The question here is at which biaxial strain in its plane the electron affinity of BiSbSe3 (single layer) reaches 5.4 eV, within 0.1 eV, and calculations with PBEsol in VASP 6.6.1 are used to answer it. The search is confined to the settings 0, +1.2, +2.4 and +4.8 %, since these are the only ones at which a run can be made.

Starting at 0 %, one obtains 5.0 eV. The search began at an end of the available settings, where the result proved too low. With every remaining option on the opposite side, the natural next step was +1.2 %, and it produced 5.2 eV. A linear estimate from the last two results places the target at about +2.4 %, so the next run is made at +2.4 %, the closest setting available, and gives 5.4 eV. With this value inside the tolerance, the search comes to an end.